# Search for the share of Ta replaced by W at which Ta3NbC3 (R3m) reaches a target volume per atom

For Ta3NbC3 (R3m), the share of Ta replaced by W is varied until the volume per atom comes within 0.040 Å³ of 11.600 Å³, with each setting calculated in SIESTA 5.4.2 at the PBE level. Runs are restricted to the settings 0, 16.7, 66.7, 83.3 and 100 %.

Starting at 83.3 %, the first result is 11.765 Å³. This value is above the target. Since the direction of the required change cannot be inferred from a single run, a second run is made at 16.7 %, which gives 12.332 Å³.

To reverse the last change, which led away from the target, the next run is placed at 100 %. The result is 11.619 Å³. The target is thereby met within the tolerance, so no further runs are made.